The question is which of 12 crystals of space group C2/c that contain oxygen has a minimum direct gap of 4.44 eV, within 0.10 eV. I calculate the minimum direct gap for one candidate at a time with r2SCAN in GPAW 26.7.0. Earlier calculations give the following formation energy for the candidates.

\begin{tabular}{lr}
\hline
candidate & formation energy (eV/atom) \\
\hline
Al2Ge2O7 & -2.4424 \\
MgTi2ZnO6 & -2.8278 \\
Na2PbO2 & -1.3047 \\
Ta2O5 & -3.0809 \\
MgZnSi2O6 & -2.7204 \\
LuScSi2O7 & -3.4086 \\
ZnSi2SnO6 & -2.2932 \\
NaSbO2 & -1.6254 \\
LaNbO4 & -3.4528 \\
Al2Si2O7 & -3.0858 \\
MgZnGe2O6 & -2.0287 \\
LuTaO4 & -3.5153 \\
\hline
\end{tabular}

Among crystals of space group C2/c that contain oxygen, a higher formation energy has mostly gone with a smaller minimum direct gap in earlier results. I let this guide my choice.

1. My first calculation is for Ta2O5. It gives 3.81 eV.
2. Too low. The next candidate has a lower formation energy: LaNbO4 (−3.4528 eV/atom). The result is 4.37 eV.

At 4.37 eV, LaNbO4 meets the target of 4.44 eV. I needed two runs.